Calculations with PBEsol in Quantum ESPRESSO are used to locate the biaxial strain in the (100) plane at which the minimum direct gap of KLaZr2O6 (I-42m) reaches 3.47 eV to within 0.01 eV. Runs are limited to 0, +1.5, +3 and +4.5 %, and no intermediate settings are available.

The first run, at 0 %, gives 3.73 eV. A value that is too high at the outermost setting leaves only one direction for the search. The next run therefore used +3 %, and the value obtained was 3.58 eV. From the last two runs, a linear estimate puts the target at roughly +5.2 %. The run at +4.5 %, the nearest available setting, gives 3.47 eV. The target value is thus reached within the tolerance, and the search ends at this point.

The runs described above are listed in the table below in the order in which they were carried out.

```
strain (%)  minimum direct gap (eV)
0                              3.73
3                              3.58
4.5                            3.47
```